This workflow searches for the biaxial strain in the (001) plane that brings the mean nearest-neighbour distance of Cs2SnI6 (Fm-3m) to 3.108 Å (tolerance 0.002 Å). Each run is a PBEsol calculation in VASP 6.6.1. The permitted settings are fixed at -3, -2, -1 and 0 %, and no other values can be requested.

The search begins with a run at 0 %. The result is 3.142 Å. Because stretching a crystal usually moves its atoms apart and the current value is too high, the workflow selects -1 % as the next setting. It returns 3.132 Å.

Drawing a straight line through the two most recent points suggests about -3.4 %. The closest setting that can be used is -3 %, yielding 3.109 Å. That is within the tolerance of the target value, and no further runs are needed.